For BN (P6_3/mmc), the biaxial strain in the (0001) plane is varied until the density comes to 2.496 g/cm³ within 0.010 g/cm³. Runs use VASP 6.6.1 with r2SCAN+rVV10. The available settings are -4.5, -3, -1.5 and 0 %. Runs at other settings are not possible.

The search starts at 0 % with a result of 2.329 g/cm³. The current value is too low. Since stretching a crystal usually lowers its density, the next run uses -3 %, which gives 2.492 g/cm³. With this result inside the tolerance, the search for 2.496 g/cm³ is complete.